Among 12 crystals that contain cadmium, the one with a minimum direct gap of 0.406 eV, within 0.070 eV, was sought by calculating one candidate after another with LDA in GPAW. Each structure entered these calculations after a prior relaxation with PBEsol. For every candidate, the table below gives the mean atomic mass, which was known beforehand.

```
candidate,structure,mean atomic mass (u)
MgZn2CdO4,Amm2,41
CdF2,P3_121,50
KLiCdTe2,I-4m2,83
CdSe,wurtzite,96
BeCd2HgSe4,Pmm2,94
Cd7HgTe8,Cm,126
InCd2AgS4,Pmn2_1,72
MgCdTe2,P3m1,98
Na6CdBr8,Fm-3m,59
Mg3CdTe4,Cm,87
Cd2HgS3,I-4m2,87
Cd2As2O7,C2/m,44
```

Since earlier results for crystals that contain cadmium mostly pair a higher mean atomic mass with a smaller minimum direct gap, candidates were chosen with this in mind. The first calculation, for InCd2AgS4, gives a minimum direct gap of 0.551 eV. Since the result lies above the target, the next candidate has a higher mean atomic mass. It is KLiCdTe2, at 83 u, and it gives 1.199 eV. Against the expected trend, the result for KLiCdTe2 lies further from the target, a sign that more than the mean atomic mass matters. The search proceeds. To bring the value down, the search moves to a higher mean atomic mass and takes MgCdTe2 (98 u), which gives 1.162 eV. Being too high, the result leads to Cd7HgTe8, a candidate with a higher mean atomic mass of 126 u. Its calculation gives 0.342 eV. This is the crystal the search was looking for, so no further candidates were examined.